We now ask which of 12 crystals of four elements has a band gap of 1.87 eV, within 0.20 eV, calculating the band gap for one candidate at a time with G0W0@PBE in VASP 6.6.1. The geometries entering these calculations come from a prior relaxation with r2SCAN.

For each candidate the mean atomic mass is already known, as the following table shows.

| candidate | structure | mean atomic mass (u) |
|---|---|---|
| ZrTiCo2Sb2 | P-4m2 | 83.4 |
| RbKTiCl6 | F-43m | 42.8 |
| Ga6SbAs3P2 | Cm | 68.9 |
| YScAl2O6 | P-3m1 | 28.4 |
| CaTiPb2O6 | P4mm | 59.8 |
| Zr2HfTiO8 | P2 | 44.7 |
| Ba2YNbO6 | Fm-3m | 55.2 |
| SiGe2SnO8 | P-1 | 35.0 |
| Ba2MgTeO6 | Fm-3m | 52.3 |
| Ba2TiSnO6 | P4/mmm | 53.7 |
| AlInAsP | P3m1 | 61.9 |
| Sr2YSbO6 | Fm-3m | 48.2 |

For crystals of four elements, earlier results suggest that the mean atomic mass and the band gap tend to move in opposite directions: a higher mean atomic mass mostly comes with a smaller band gap. This helps us choose among the candidates. The first candidate is Ba2MgTeO6, and the calculation gives a band gap of 4.23 eV. As the last result is too high, we pick Ga6SbAs3P2, whose mean atomic mass of 68.9 u is higher, and find 0.90 eV. By a linear estimate from the last two results, the target should lie at a mean atomic mass of about 64.1 u. The candidate left that comes nearest is AlInAsP, with 61.9 u, and its result is 1.89 eV. Since this is within the tolerance of the target, this crystal is the one we were looking for.